This search covers 11 crystals of three elements. The aim is an effective electron mass of 0.33 mₑ, within 0.03 mₑ, calculated with PBE in SIESTA, one crystal after another. Earlier calculations supply the minimum direct gap of the candidates. They appear in the following table.

\begin{tabular}{lrr}
\hline
candidate & structure & minimum direct gap (eV) \\
\hline
Sc5GaN6 & C2/m & 0.826 \\
HfSi6C7 & R3m & 1.264 \\
Mg6Te5Se & P-3m1 & 1.012 \\
ZrSiC2 & R3m & 1.024 \\
NaInTe2 & I4/mcm & 0.643 \\
ZrHfO4 & Pmmn & 4.120 \\
MgAl2O4 & R3m & 4.343 \\
BaCu2S2 & I4/mmm & 0.586 \\
LiAg3I4 & C2/m & 1.442 \\
ScBN2 & R3m & 2.625 \\
Li2HfO3 & C2/c & 4.375 \\
\hline
\end{tabular}

Within crystals of three elements, earlier results show that a larger minimum direct gap mostly means a larger effective electron mass. The search relies on this rule for these crystals only. ZrHfO4 goes first, with an effective electron mass of 0.97 mₑ. That is too high, so we move to a crystal with a smaller minimum direct gap: LiAg3I4, at 1.442 eV. It gives 0.33 mₑ. This is the crystal we want, and the search ends.